Objective: identify which of 8 crystals that contain phosphorus has a maximum atomic spin moment of 2.912 μB, within 0.100 μB. The maximum atomic spin moment is calculated with PW91 in SIESTA 5.4.2, one candidate at a time. Candidate volumes per atom from earlier calculations are tabulated below.

| candidate | structure | volume per atom (Å³) |
|---|---|---|
| BaMoAsPO8 | Cm | 15.01 |
| Mn2PI | P-6m2 | 20.83 |
| LiMnPO4 | Pnma | 11.01 |
| VPF | Cmmm | 14.97 |
| LiMnPO4 | R-3 | 12.18 |
| LiMnPO4 | I-4 | 12.75 |
| BaMoP2O8 | C2/m | 14.51 |
| LiMnPO4 | Fdd2 | 10.90 |

Guide for crystals that contain phosphorus: a larger volume per atom mostly means a smaller maximum atomic spin moment, according to earlier results. The first candidate is BaMoP2O8, with a maximum atomic spin moment of 1.638 μB. Since the value falls short of the target, LiMnPO4 (Pnma) is chosen next for its smaller volume per atom of 11.01 Å³. Result: 4.585 μB. Joining the last two results by a straight line gives a volume per atom of roughly 13.00 Å³ for the target. The closest candidate left is LiMnPO4 (I-4), with 12.75 Å³. It gives 4.558 μB. Search closed without a match. The results so far and the search rule place the wanted crystal at a volume per atom between 12.75 Å³ and 14.51 Å³. None of the untried candidates falls in that interval. Closest result: BaMoP2O8, at 1.638 μB.